## Search of crystals that contain aluminium for a wanted effective hole mass

Calculations with LAK in VASP 6.6.1 were used to find, among 12 crystals that contain aluminium, one whose effective hole mass is 1.11 mₑ, within 0.05 mₑ. One candidate was calculated at a time. All structures used here had first been relaxed with r2SCAN. Earlier calculations have already provided the band gap of every candidate. These values are listed here:

```
candidate   structure  band gap (eV)
Al5GaN6          Amm2            3.9
AlInCdTe4         I-4            2.0
AlGaIn2N4         I-4            1.7
Al2InBP4           Cm            1.0
Al4GeO8          C2/m            5.0
ScAlCdTe4         I-4            1.6
AlGaCdTe4         I-4            2.0
AlTlCdTe4         I-4            0.8
LaYAl2O6       P2_1/c            4.2
Al3In2B3N8         Pm            2.7
Y3AlInN5         Imm2            1.6
Al3Ga2As4P       Imm2            2.0
```

In the search, use was made of earlier results for crystals that contain aluminium, which show that a larger effective hole mass is mostly found together with a larger band gap. A value of 0.25 mₑ was obtained for AlTlCdTe4, the first candidate. To bring the result up, ScAlCdTe4 was taken next, as its band gap of 1.6 eV is larger. It gave 1.12 mₑ. This crystal is therefore the one that was looked for, and the search was ended there.